Which of 14 crystals that contain caesium comes to a longitudinal speed of sound of 2.193 km/s, within 0.070 km/s? Calculations with PBEsol in VASP 6.6.1, made one candidate at a time, answer this. Earlier calculations give the volume per atom for every candidate, as shown below.

| candidate | structure | volume per atom (Å³) |
|---|---|---|
| Cs2PdCl6 | Fm-3m | 29.220 |
| Cs2ScAgCl6 | P4/mmm | 28.295 |
| CsBaBr3 | Pnma | 39.925 |
| Cs3TaO8 | I-42m | 18.596 |
| CsKNb2O6 | P4/mmm | 13.220 |
| CsBi | P4/mmm | 38.015 |
| Cs2HF | P4/mmm | 27.859 |
| CsLaSe2 | R-3m | 34.946 |
| Cs3AgO | P6_3/mmc | 38.550 |
| Cs2CuAuO2 | C2/m | 27.433 |
| Cs3NaI4 | Pm-3m | 51.850 |
| CsBiS2 | R-3m | 29.668 |
| CsLuS2 | R-3m | 26.813 |
| Cs2S3 | Cmc2_1 | 33.117 |

The choice was guided by earlier results for crystals that contain caesium, in which a larger volume per atom mostly came with a lower longitudinal speed of sound. A first calculation for Cs2S3 gave 2.452 km/s. With the result too high, a larger volume per atom was called for, and CsBi (38.015 Å³) came next, giving 2.629 km/s. The result for CsBi moved away from the target, against the rule of thumb, so the volume per atom is not all that counts. To bring the value down, I chose CsBaBr3, whose volume per atom is larger at 39.925 Å³. Its result was 2.330 km/s. The value was too high. Cs3NaI4 has a larger volume per atom (51.850 Å³) and gave 2.147 km/s. With this result inside the tolerance, this crystal is the one sought, found after four runs.